For ScNbSi2 (Pmn2_1), the minimum optical phonon frequency depends on the biaxial strain in the (010) plane. The aim is to find the setting that gives 151 cm⁻¹ within a tolerance of 1 cm⁻¹, and PET-MAD-S 1.6 calculations in UPET are used for this. The settings at which a calculation may be performed are restricted to -2.4, -1.2, 0, +1.2 and +2.4 %.

A starting value of 147 cm⁻¹ is obtained at 0 %. As the result lies too low and one run gives no direction, a second calculation is carried out at +2.4 %. It yields 131 cm⁻¹. A step in the opposite direction is required, and so -1.2 % is chosen. It yields 151 cm⁻¹. This value is accepted, as it lies within the tolerance of the target.